This section describes a search among 8 films with (001) faces that contain bismuth for one whose surface energy equals 0.515 J/m², within 0.020 J/m². Each candidate is calculated individually with r2SCAN in VASP. The following table gives the mean nearest-neighbour distance of each candidate, taken from previous calculations.

| candidate | crystal structure | film | mean nearest-neighbour distance (Å) |
|---|---|---|---|
| LaBi(001) | rock salt | 16.4 Å | 3.289 |
| NaBiF6(001) | Fm-3m | 8.6 Å | 2.036 |
| CaBi2(001) | Cmcm | 9.1 Å | 3.125 |
| Ni3Sn2Bi2(001) | C2/m | 5.2 Å | 2.581 |
| BiS2(001) | C2/m | 4.4 Å | 2.383 |
| LuBi(001) | rock salt | 12.3 Å | 3.065 |
| BiPO4(001) | Cmcm | 14.4 Å | 1.669 |
| BiVO4(001) | I4_1/a | 11.6 Å | 1.823 |

Earlier results for films with (001) faces that contain bismuth show that those with a larger mean nearest-neighbour distance mostly have a higher surface energy. This relation is used to guide the choice of candidates. For BiS2(001), the first crystal considered, the calculation gives 0.121 J/m². The value lies below the target. The search therefore moves to LaBi(001), whose mean nearest-neighbour distance of 3.289 Å is larger, and obtains 0.512 J/m². This is the crystal that was sought, and the search concludes here.